This search looks for a crystal among 10 crystals that contain silicon whose band gap comes to 1.069 eV, to within 0.200 eV. Each is calculated in turn with mBJ in VASP. These calculations start from structures relaxed with PBE.

Mean atomic mass is already known for all candidates:

\begin{tabular}{lrr}
\hline
candidate & structure & mean atomic mass (u) \\
\hline
LuScSi2O7 & C2 & 35.3 \\
Al2SiGeO7 & Cm & 24.2 \\
Ti2Pt2SiGe & P-4m2 & 97.8 \\
Si2GeSn3Se12 & P1 & 79.6 \\
Mg2SiCO6 & R32 & 18.5 \\
SiSe2 & I-42d & 62.0 \\
Zr2HfSiO8 & I-4 & 43.1 \\
SiO2 & I-42d & 20.0 \\
ZrHfSi2Ge2N8 & Pm & 41.7 \\
YNbSi2O8 & I-4 & 30.5 \\
\hline
\end{tabular}

Earlier results for crystals that contain silicon show that a higher mean atomic mass mostly comes with a smaller band gap. This guides the choice of candidate.

First candidate: ZrHfSi2Ge2N8. Band gap: 3.131 eV.

This is too high, so a crystal with a higher mean atomic mass comes next: Si2GeSn3Se12, whose mean atomic mass is 79.6 u. It gives 1.466 eV.

From a linear estimate, the target lies at a mean atomic mass of about 88.6 u. Ti2Pt2SiGe has 97.8 u and yields 1.059 eV.

Match found after three runs: this is the crystal that was sought.